The question was which of 11 crystals of space group Cmmm reaches a density of states near the Fermi level of 0.529 states/eV per atom within 0.020 states/eV per atom, and we answered it by calculating one candidate at a time with RPBE in VASP. All structures were relaxed with PBEsol before these calculations.

The table gives the known mean atomic mass of every candidate.

| candidate | mean atomic mass (u) |
|---|---|
| LaNiCu4 | 75.30 |
| Mn3Zn2Au | 82.09 |
| HfTiN | 80.12 |
| NbVS4 | 45.35 |
| TaNbO4 | 56.31 |
| NbWO4 | 56.79 |
| TiIrO4 | 50.68 |
| ZrInCdNi2 | 87.17 |
| TaIrO4 | 72.86 |
| TaW | 182.39 |
| Pt7Ir | 194.72 |

Among crystals of space group Cmmm, a higher mean atomic mass has mostly gone with a higher density of states near the Fermi level in earlier results, and this guides which candidate to try.

We started with TaIrO4, which gives 0.241 states/eV per atom.

Since the result is too low, we chose ZrInCdNi2, whose mean atomic mass is higher at 87.17 u, and obtained 0.599 states/eV per atom.

The last two results, taken on a straight line, call for a mean atomic mass near 84.37 u, and the best match remaining, Mn3Zn2Au with 82.09 u, gives 0.795 states/eV per atom.

With Mn3Zn2Au the value moved the wrong way, so the mean atomic mass is not the only factor at work, and we carried on with the remaining candidates. Since the result is too high, we chose LaNiCu4, whose mean atomic mass is lower at 75.30 u, and obtained 0.542 states/eV per atom.

At 0.542 states/eV per atom, LaNiCu4 meets the target, which completes the search.